# Finding the biaxial strain in the (001) plane that gives Ag2O (Pn-3m) a set volume per atom

VASP 6.6.1 calculations with SCAN guide the search. The target is a volume per atom of 17.66 Å³ for Ag2O (Pn-3m), within 0.01 Å³. We vary the biaxial strain in the (001) plane. The runs exist for -1.5, -1, -0.5 and 0 %, and for no other settings.

At 0 % the calculation gives 17.69 Å³.

Our current result is too high. Because stretching a crystal usually gives it more volume, we choose -1 % next. That run gives 17.63 Å³.

The linear estimate from the last two runs is about -0.50 %. The nearest setting we can use is -0.5 %. The result is 17.66 Å³.

We are within the tolerance now, and the search stops after three runs.